**Searching crystals that contain indium for a target band gap**

Which of 16 crystals that contain indium has a band gap of 0.45 eV, to within 0.10 eV? Calculations with PBE in VASP, one candidate at a time, answer this.

We already have the volumes per atom of all the candidates from earlier work:

```
candidate             volume per atom (Å³)
InBO3 (R-3c)                        10.892
AlGa3InP5 (Imm2)                    21.894
In2B2AsP3 (Fmm2)                    18.718
Al5InN6 (R3)                        11.420
InP (R-3m)                          26.678
AlIn2N3 (I-4m2)                     14.050
AlGaIn2AsN3 (Pm)                    16.147
Ti4AlInN2 (P-6m2)                   13.893
Sc2Al2GaInN6 (C2)                   10.555
InNO4 (P3_221)                      10.438
Ga5In3As8 (Cm)                      25.871
GaInN2 (Ima2)                       13.867
Mn2AlInCo4 (R-3m)                   12.451
Y3Sc2Al6InN12 (P31m)                13.586
Sc2AlGa3In2O12 (R3)                 11.045
In2SeN (R-3m)                       18.744
```

In earlier work on crystals that contain indium, the band gap has generally been smaller where the volume per atom is larger, so we pick candidates with that in mind.

1. Starting with Al5InN6, the result is 2.83 eV.
2. The result is too high. Choosing a larger volume per atom, we take AlGa3InP5, whose volume per atom is 21.894 Å³, and get 1.42 eV.
3. This is above the target, so we move to a crystal with a larger volume per atom, namely InP (26.678 Å³), which gives 0.44 eV.

This is the crystal in question, found after three runs.